Here we search 10 crystals that contain calcium for a band gap of 1.74 eV, allowing 0.10 eV either way. Every calculation is an LDA run in VASP, made for one candidate before moving on.

Earlier calculations have provided the volume per atom for every candidate. These are collected in the following table.

| candidate | volume per atom (Å³) |
|---|---|
| CaB6 (Pm-3m) | 9.77 |
| RbCaH3 (cubic perovskite) | 17.07 |
| CaPb (P4/mmm) | 27.40 |
| CaZn2Sb2 (P-3m1) | 23.95 |
| SrCa3 (Fm-3m) | 39.49 |
| CaO (rock salt) | 13.13 |
| CaS (rock salt) | 21.61 |
| Ca3Mg (P-6m2) | 34.20 |
| CaAlSiH (P3m1) | 16.19 |
| CaSe (rock salt) | 24.40 |

We are guided by earlier results for crystals that contain calcium: within this group, a larger volume per atom mostly goes with a smaller band gap.

The first candidate is CaS, whose band gap comes out at 1.96 eV.

The result is above the target. The next candidate should have a larger volume per atom, and CaSe, at 24.40 Å³, gives 1.70 eV.

This is the crystal we were looking for, so the search ends here.